**Finding the pressure that gives ZrHfO4 (P4/mmm) the wanted minimum direct gap**

This entry tracks the search for the pressure that brings the minimum direct gap of ZrHfO4 (P4/mmm) to 4.84 eV, within 0.01 eV, using mBJ calculations in VASP. All geometries were relaxed with PBEsol first, and the values here were calculated on those. Keep in mind that results exist only at 0, 5, 10 and 15 GPa.

At 0 GPa, the first result is 4.72 eV. At the end of the range, the first run gave a value that is too low. That leaves settings on one side only. Next is 5 GPa, which gives 4.78 eV. From the last two runs, a linear estimate gives roughly 10.0 GPa. The next run is at 10 GPa, the nearest available, and gives 4.84 eV. That counts as a match for the target, and the search ends here after three runs.